Adjustment of pressure to meet a mean nearest-neighbour distance specification for Mg2Zn3O5 (R3m)

Question: at which pressure does the mean nearest-neighbour distance of Mg2Zn3O5 (R3m) reach 2.025 Å, within 0.002 Å? Calculations with vdW-DF2 in SIESTA are used to answer it. Runs are available only at 0, 2, 4, 6 and 8 GPa.

Run 1 was made at 4 GPa and gave 2.005 Å.

Current result: too low. It is known that pressure usually brings the atoms closer together. That points to 2 GPa, which gives 2.014 Å.

From the last two points, a linear estimate places the target at about -0.4 GPa. The run at 0 GPa, the closest setting, returns 2.025 Å.

Since this is within tolerance, the search ends after three runs.

The table below gives every run from this memo, in order of execution.

```
pressure (GPa)	mean nearest-neighbour distance (Å)
4	2.005
2	2.014
0	2.025
```